BaS (rock salt): finding the biaxial strain in the (001) plane that gives a chosen minimum direct gap

We want to find the biaxial strain in the (001) plane at which BaS (rock salt) has a minimum direct gap of 2.270 eV, allowing a tolerance of 0.002 eV. The calculations use PBE in FLEUR MaX-R8.1. These calculations start from structures that had previously been relaxed with PBEsol. We were able to run the calculations at -2, -1, 0, +1 and +2 %, and at no other settings.

We begin at 0 %, which yields 2.264 eV. The first value is too low. A run at +1 % is needed to establish the direction, and it gives 2.269 eV. This lies within the tolerance, which completes the search.